Tuning the Fermi velocity of Fe2CoNi (P4/mmm) through the strain along [001] under uniaxial stress

At which strain along [001] under uniaxial stress does the Fermi velocity of Fe2CoNi (P4/mmm) reach 2.228 ×10⁵ m/s, within 0.006 ×10⁵ m/s? Calculations with LDA in VASP 6.6.1 should answer this. The choice is limited to -0.5, 0, +0.5 and +1 %. Settings in between can't be run.

The search begins at −0.5 %, with a result of 2.342 ×10⁵ m/s. Too high on the first run, at the edge of the range. Only one direction is left to search. With +0.5 %, the result is 2.274 ×10⁵ m/s.

A straight line through the last two runs reaches the target at about +1.18 %. The nearest available setting is +1 %, which gives 2.228 ×10⁵ m/s. That is within the tolerance, so the search stops here.